Among 8 crystals that contain tantalum, one with a formation energy of -0.237 eV/atom within 0.040 eV/atom is sought. The calculations use PET-OMat-S in UPET, one candidate at a time.

From earlier calculations, mean nearest-neighbour distance is already known for each candidate:

```
candidate,structure,mean nearest-neighbour distance (Å)
TaW5,Cmmm,2.75
TiTaWC3,C2/m,2.19
Ti3Ta2Cu5,P3m1,2.66
Ti2TaNbCo12,I4/mmm,2.53
TaCoW,P3m1,2.63
Sr2TaGaN4,P4mm,2.10
TaAl3Ni2,P4/mmm,2.55
Hf2TaNb2CN4,Cm,2.18
```

Guiding the choice is a rule from earlier results for crystals that contain tantalum: a larger mean nearest-neighbour distance mostly comes with a higher formation energy.

The first candidate is TaW5, with a formation energy of -0.037 eV/atom. Too high. Next is Ti3Ta2Cu5, whose mean nearest-neighbour distance of 2.66 Å is smaller, with a result of 0.139 eV/atom. This moved away from the target. Clearly mean nearest-neighbour distance is not the only factor, as Ti3Ta2Cu5 shows, and the search continues. Since the result is above the target, Ti2TaNbCo12 is chosen next for its smaller mean nearest-neighbour distance of 2.53 Å. Its result is -0.232 eV/atom. The search is complete after three runs, since this crystal meets the target.